Among 14 films that contain platinum, we seek one whose maximum atomic spin moment is 2.540 μB, to within 0.090 μB. Each candidate is calculated in turn with PBEsol, using GPAW. The density of states near the Fermi level of each candidate is known from earlier calculations and is listed in the following table.

| candidate | crystal structure | film | DOS within 0.2 eV of the Fermi level (states/eV per atom) |
|---|---|---|---|
| MnPt(110) | P4/mmm | 10.1 Å | 0.70 |
| Ni2PdPt(001) | – | 9 Å, Pt at the surface | 1.49 |
| FeCoNiPt(110) | Pmm2 | 6.3 Å | 0.97 |
| PdPt3Ru(100) | – | 8 Å, Ru at the surface | 1.55 |
| CoCuPt(11-20) | P3m1 | 5.3 Å | 1.04 |
| FeNi2Pt(110) | Imma | 4.2 Å | 1.09 |
| CoNiPt(110) | I4mm | 9.3 Å | 1.25 |
| Ni4Pt(100) | C2/m | 10.8 Å | 1.65 |
| Co4Pt2Rh3(001) | – | 12 Å, Pt at the surface | 1.45 |
| AlCoPtIr(110) | – | 8 Å, Pt at the surface | 1.21 |
| LiTiFePt(110) | F-43m | 8.3 Å | 0.91 |
| FeNiPt(11-20) | P3m1 | 5.3 Å | 1.12 |
| Co3Pt(111) | Cu3Au type | 4.2 Å | 1.04 |
| NiPt2Ir(010) | – | 8 Å, Ni at the surface | 1.45 |

Since earlier results for films that contain platinum show that a higher density of states near the Fermi level mostly accompanies a smaller maximum atomic spin moment, we let the density of states near the Fermi level guide the choice.

1. For NiPt2Ir(010), the first candidate, the maximum atomic spin moment is found to be 0.289 μB.
2. The value lies below the target, which points to a crystal with a lower density of states near the Fermi level. For LiTiFePt(110), with 0.91 states/eV per atom, the result is 2.505 μB.

The value is within the tolerance of the target, and this crystal is the one sought.